### Electron affinity of single layers that contain selenium: search for a target value

Which of 9 single layers that contain selenium has an electron affinity of 4.7 eV, within 0.1 eV? The electron affinity is calculated with LDA in GPAW 26.7.0, one candidate at a time. Geometries were taken from a prior relaxation with rev-vdW-DF2. The following values of band gap come from earlier calculations on the candidates.

```
candidate  band gap (eV)
PtSn3Se8            0.83
PtSe2               1.25
WTeSe               1.37
Ge4TeSe3            0.99
Ge2Sb2Se5           0.54
SnAsSe3             0.61
Sn2TeSe             0.41
WMoTe2Se2           1.26
Ge4TeSeS2           1.11
```

Earlier data on single layers that contain selenium show that the electron affinity is mostly smaller where the band gap is larger. This holds for single layers that contain selenium and directs the search.

1. The first candidate is Ge4TeSeS2, with an electron affinity of 3.6 eV.
2. The target lies above this value, so Ge2Sb2Se5, at a smaller band gap of 0.54 eV, is calculated next: 5.0 eV.
3. Linear estimation places the target at a band gap near 0.66 eV. Among the candidates left, SnAsSe3 lies nearest, at 0.61 eV, and its result is 4.7 eV.

The crystal matches the target of 4.7 eV. The search ends after three runs.